Calculations with MACE-MPA-0, run in MACE, are used here to find which of 12 crystals of space group Cm that contain oxygen has a shear modulus of 15.7 GPa, within a tolerance of 2.0 GPa, testing one candidate at a time.

Here is the formation energy for each candidate, as found in earlier calculations.

| candidate | formation energy (eV/atom) |
|---|---|
| In2GeSnO7 | -1.73 |
| Rb6AlGaO6 | -1.84 |
| MgZn3Cd2O6 | -1.61 |
| Y2SiGeO7 | -3.08 |
| Bi3SbPClO4 | -1.04 |
| MgGeO3 | -2.09 |
| SrZr2PbO6 | -2.98 |
| Mg3Al2SnO8 | -2.72 |
| Zn2CuO3 | -1.20 |
| MgZn2HgO4 | -1.52 |
| ZrHfN2O | -2.19 |
| Zn5CuO6 | -1.38 |

Among crystals of space group Cm that contain oxygen, a higher formation energy has mostly gone together with a lower shear modulus in earlier results, and the search makes use of this.

The first candidate is Y2SiGeO7, whose shear modulus comes out at 50.3 GPa. Too high, so we move to a higher formation energy. The choice is MgGeO3, whose formation energy is -2.09 eV/atom, and its result is 51.6 GPa. The result for MgGeO3 moved away from the target, against the rule of thumb, so the formation energy is not all that counts. The search goes on. To bring the value down toward the target, we take Bi3SbPClO4, with a higher formation energy of -1.04 eV/atom. Its result is 16.2 GPa. The search stops at Bi3SbPClO4, whose result of 16.2 GPa meets the target, after three runs.